The search covers 14 crystals that contain lead. Sought: a formation energy of -0.87 eV/atom within 0.10 eV/atom, calculated with PBE in VASP, one candidate per run.

Listed below, the mean atomic mass of every candidate, known beforehand.

```
candidate,mean atomic mass (u)
La2FeMoPb2 (P-4m2),140.7
BaZrHfPbO6 (P4mm),71.0
Pb3SeS2 (I4/mmm),127.4
Hg6PbTe7 (R3m),164.6
SrZr2PbO6 (P4/mmm),57.3
MgTa2PbN4 (I-4m2),81.2
SrRu2PbO6 (Imm2),59.3
Li2SnPbI6 (P4/m),110.1
GePbI4 (C2/m),131.2
AlAu2PbO4 (P-3m1),86.5
Tl2CuPb2O6 (I4/mmm),89.3
Na2CdPb (F-43m),91.4
Ru2Pb2N3F3 (Fmm2),71.6
SrMn3Pb6 (Cmcm),149.6
```

Guide for the search: in crystals that contain lead, earlier results pair a higher mean atomic mass mostly with a higher formation energy.

1. First run on AlAu2PbO4: -1.06 eV/atom.
2. Since the value is below the target, Na2CdPb follows, with its higher mean atomic mass of 91.4 u. It gives -0.16 eV/atom.
3. The result is too high. The next candidate is Tl2CuPb2O6, with a lower mean atomic mass of 89.3 u. It gives -0.74 eV/atom.

No crystal found. The results and the search rule place the mean atomic mass of the wanted crystal between 86.5 u and 89.3 u. None of the remaining untried candidates lies in that interval. Nearest value: -0.74 eV/atom, for Tl2CuPb2O6.